Here the question is which crystal among 13 crystals that contain silicon reaches a Young's modulus of 84.72 GPa, within 7.00 GPa. We calculate the Young's modulus candidate by candidate with PBE in CP2K 2026.2. Before starting, we gather the formation energy of each candidate from earlier calculations in the following table.

<table>
<tr><th>candidate</th><th>structure</th><th>formation energy (eV/atom)</th></tr>
<tr><td>SiGe2</td><td>C2/m</td><td>0.014</td></tr>
<tr><td>NiPtSiGe</td><td>P4mm</td><td>-0.317</td></tr>
<tr><td>VMoSi2</td><td>Pmmm</td><td>-0.168</td></tr>
<tr><td>SrLi2Si2</td><td>I4/mmm</td><td>-0.294</td></tr>
<tr><td>Si3Ge3Sn4</td><td>R3m</td><td>0.150</td></tr>
<tr><td>CoSi</td><td>P2_13</td><td>-0.517</td></tr>
<tr><td>ZrTaSi2</td><td>Pmmm</td><td>-0.370</td></tr>
<tr><td>Hf2SiC</td><td>P4/mmm</td><td>-0.440</td></tr>
<tr><td>VNiSi</td><td>half-Heusler</td><td>-0.333</td></tr>
<tr><td>Si2Ge3Sn</td><td>I-4m2</td><td>0.077</td></tr>
<tr><td>Si3Ge5</td><td>P-43m</td><td>0.035</td></tr>
<tr><td>Si2Ge3Sn3</td><td>Cm</td><td>0.112</td></tr>
<tr><td>Si6Ge5Sn</td><td>P31m</td><td>0.093</td></tr>
</table>

Earlier results for crystals that contain silicon show that those with a higher formation energy mostly have a lower Young's modulus, and we use this to guide the choice of candidates.

We begin the search with SiGe2, obtaining a Young's modulus of 123.29 GPa.

Too high. A crystal with a higher formation energy should bring us closer, so we try Si3Ge3Sn4 with 0.150 eV/atom, which gives 77.68 GPa.

From the last two results, a linear estimate gives a formation energy of roughly 0.129 eV/atom. Among the candidates left, Si2Ge3Sn3 is nearest with 0.112 eV/atom. The result is 85.96 GPa.

With this result the search is over, because this crystal is the one being sought.